Finding the right pressure for a chosen mean nearest-neighbour distance in TiSi4C5 (R3m)

Calculations with SevenNet-l3i5+D3(BJ), run in SevenNet 0.13.0, are used to find the pressure that brings the mean nearest-neighbour distance of TiSi4C5 (R3m) to 1.888 Å, allowing 0.001 Å either way. The choice is limited, as the calculations can be carried out only at 0, 2, 4 and 6 GPa.

The first run, at 0 GPa, gives 1.895 Å. Because pressure usually brings the atoms closer together, a value that is too high points towards 2 GPa. Running that setting yields 1.888 Å. This falls within the tolerance of the target, and the search ends after two runs.